For HfSiO4 (I4_1/amd), I look for the pressure that brings the elastic constant C11 to 448.47 GPa, with a tolerance of 5.00 GPa. Each run is a PBEsol calculation in Quantum ESPRESSO. The settings at which I am able to carry out runs are 0, 3, 6 and 12 GPa.

My first run is at 3 GPa. The result is 459.64 GPa.

That is too high, and a single run does not tell me which way to go, so I make a second run at 0 GPa. It gives 433.42 GPa. The search ends without a match. 0 GPa and 3 GPa are neighbouring settings whose results bracket 448.47 GPa, yet both miss the tolerance. I report 3 GPa as the closest, at 459.64 GPa, and a linear interpolation puts the target near 1.7 GPa.